Goal: among 14 crystals of space group P-3m1, find one with a minimum direct gap of 1.427 eV within 0.060 eV. Each candidate is calculated in turn with HSEsol using VASP. Geometries come from an earlier relaxation with PBE+D3(BJ).

The table below lists the mean atomic mass of each candidate, which is already known.

```
candidate,mean atomic mass (u)
PtSnS4,73.7
Ga2SeS,62.6
MoSeS,69.0
GaInS2,62.2
HfSnSe4,102.2
ZrSnS4,56.4
Hf3Se2S4,91.3
GaInSeS,73.9
MgAl2H8,7.8
NiO2,30.2
GeSn3Se8,88.4
HfTiS4,59.1
WSnS4,71.8
TiSn2Se2S4,63.5
```

Earlier results for crystals of space group P-3m1 show that those with a higher mean atomic mass mostly have a smaller minimum direct gap. This guides the choice.

For NiO2, the first candidate, the minimum direct gap is 2.389 eV.

With the value too high, ZrSnS4 is tried next for its higher mean atomic mass of 56.4 u. Result: 2.280 eV.

Too high. Turning to a higher mean atomic mass, the next candidate is WSnS4 (71.8 u), which gives 1.585 eV.

From the last two results, a straight line points to a mean atomic mass near 75.3 u. Running GaInSeS, at 73.9 u, gives 1.385 eV.

With a result matching 1.427 eV, this crystal is the one looked for. It took four runs.